Which share of In replaced by Ga gives ScInN2 (P3m1) a lattice parameter a of 3.30 Å? We accept any result within 0.01 Å. To find out, we run LDA calculations in CP2K. Only the following settings can be chosen for a run: 0, 33.3, 66.7 and 100 %.

Let us start with 33.3 %. The result is 3.50 Å.

The result is above the target. We do not yet know the direction to move. We try 0 % and get 3.58 Å.

The last step went the wrong way. So we move to the other side, to 66.7 %. It gives 3.39 Å.

From the last two runs, a linear estimate gives about 98 %. The nearest available setting is 100 %. It yields 3.31 Å.

The result is close enough to the target of 3.30 Å. We can stop the search now.

Let us gather all the runs in one place. The table below shows them in the order they were made.

```
share replaced (%)  a (Å)
33.3                 3.50
0                    3.58
66.7                 3.39
100                  3.31
```